### Pressure and the band gap of Bi2Se3 (tetradymite)

This section asks one question. What pressure gives Bi2Se3 (tetradymite) a band gap of 0.29 eV, within 0.02 eV? Runs with r2SCAN+rVV10 in the unnamed code settle it. The available settings are 0, 0.3, 0.7, 1.5, 3, 5, 7.5 and 10 GPa. No others can be used.

We start at 3 GPa. The result is 0.36 eV. This value is too high. With only one run, the direction is open. A second run at 0.3 GPa gives 0.56 eV. The last step went the wrong way. Going to 7.5 GPa instead gives 0.22 eV. The last two runs define a straight line. It meets the target near 6.02 GPa. The nearest setting we can use is 5 GPa, which gives 0.29 eV. This meets the target of 0.29 eV within the tolerance. The search ends after four runs.